At which biaxial strain in the (001) plane does Nb (bcc) reach a mean nearest-neighbour distance of 2.8839 Å, within 0.0010 Å? I worked this out with MACE-MPA-0 calculations in MACE. For the setting itself, the options are limited to -1.5, -0.75, 0, +0.75 and +1.5 %.

The first run, at -1.5 %, gave 2.8587 Å.

With the current value too low, and given that stretching a crystal usually moves its atoms apart, the sensible next step was 0 %. It produced 2.8726 Å.

A straight line through the last two runs reaches the target at about +1.22 %. The nearest setting available is +1.5 %, which gave 2.8869 Å.

The target lies between the results at 0 % and +1.5 %, so I tried +0.75 %, which lies between them. It gave 2.8798 Å.

Neither of the adjacent settings +0.75 % and +1.5 % gets within the tolerance, although 2.8839 Å lies between what they give. The best of them is +1.5 %, with 2.8869 Å. By linear interpolation the target would be reached at about +1.18 %, which is not one of the available settings.